### Finding the share of S replaced by Se at which LaS (rock salt) reaches a set mean nearest-neighbour distance

Question: at which share of S replaced by Se does the mean nearest-neighbour distance of LaS (rock salt) reach 3.0031 Å, within 0.0050 Å? I answer it with r2SCAN calculations in the unnamed code. The settings available to me are 0, 25, 50, 75 and 100 %, and no others.

First run at 0 %: 2.9444 Å. With the first run at an end of the range and its value too low, only settings on one side remain. I tried 25 % and got 2.9736 Å.

From a straight line through the last two runs the target should lie at about 50 %. At 50 %, the closest I can use, I get 3.0011 Å. That is inside the tolerance, and I need no further runs.